At which biaxial strain in the (001) plane does the strain normal to the plane of CsCdF3 (cubic perovskite) come to 0.7 %, within 0.1 %? Calculations with r2SCAN in VASP are used to answer this. Runs can be performed at -2, -1, +1 and +2 %, and at no other setting.

Starting at +2 %, the calculation returns −1.3 %. It is known that a crystal that is stretched in a plane usually gets thinner across it. As the value was too low, the search moved to +1 %, and the result was −0.7 %.

Linear estimation from the last two runs places the target near −1.3 %. The closest available setting, −1 %, gives 0.7 %. The deviation from the target is within the tolerance. The search therefore ends.